Search among crystals of space group I4/mmm for a prescribed mean nearest-neighbour distance

Among 12 crystals of space group I4/mmm, a crystal with a mean nearest-neighbour distance of 1.779 Å, within 0.050 Å, was sought. The mean nearest-neighbour distance was calculated for one candidate at a time with r2SCAN in VASP 6.6.1. Known values of the mean atomic mass for the candidates are as follows.

| candidate | mean atomic mass (u) |
|---|---|
| Al2Pt | 83.0 |
| TlPd3 | 130.9 |
| MgAl2O4 | 20.3 |
| InPb4Te5 | 158.2 |
| La3Ni2B2N3 | 59.8 |
| Ba2GeO4 | 58.8 |
| MgPb2SeS2 | 97.0 |
| W3As4 | 121.6 |
| SrO2 | 39.9 |
| TiGa2 | 62.4 |
| Pd8Mo | 105.3 |
| ZrCd3 | 107.1 |

For crystals of space group I4/mmm, earlier results indicate that the mean nearest-neighbour distance tends to be larger when the mean atomic mass is higher. This was used to select the next candidate.

First, La3Ni2B2N3 was calculated. The result is 2.038 Å.

This is above the target, so a crystal with a lower mean atomic mass was chosen next: SrO2, whose mean atomic mass is 39.9 u. It gives 1.865 Å.

A straight line through the last two results puts the target at a mean atomic mass of about 30.0 u. Of the remaining candidates, MgAl2O4 (20.3 u) comes nearest and gives 1.752 Å.

The result matches the target of 1.779 Å within the tolerance, so this is the crystal sought.